The question here is the pressure at which Co2RuSi6 (Immm) attains a mean nearest-neighbour distance of 2.297 Å, within 0.002 Å, and it is answered by calculations with PBEsol in the unnamed plane-wave code. Runs could be performed at 0, 2.5, 5, 7.5 and 10 GPa and at no other settings.

To begin with, a run at 0 GPa gives 2.319 Å. The value so far was too high. Since pressure usually brings the atoms closer together, the next run moved to 2.5 GPa, which gave 2.309 Å.

Drawing a straight line through the last two results puts the target near 5.5 GPa, so the next run is at 5 GPa, the closest setting available. It gives 2.301 Å. Further along, at 7.5 GPa, the value becomes 2.291 Å, the previous step having been too short. For the neighbouring settings 5 GPa and 7.5 GPa, the results fall on either side of 2.297 Å and both lie outside the tolerance. 5 GPa is the closer, with 2.301 Å. A straight line between the two results meets the target at about 6.0 GPa.